**Control of band gap in RbTiCuN2 (P-4m2) by strain along [100] under uniaxial stress**

Using Quantum ESPRESSO at the LDA level, we search for the strain along [100] under uniaxial stress at which RbTiCuN2 (P-4m2) attains a band gap of 0.696 eV, to within 0.002 eV. The calculations employ structures relaxed in advance with r2SCAN. The settings considered here are limited to -3, -1.5, 0, +1.5 and +3 %.

The first calculation, at +1.5 %, gives 0.599 eV. This falls short of the target, and a single run does not indicate the direction of change, so a second run is performed at 0 %, giving 0.695 eV. As this matches 0.696 eV within the tolerance, the procedure is complete after two runs.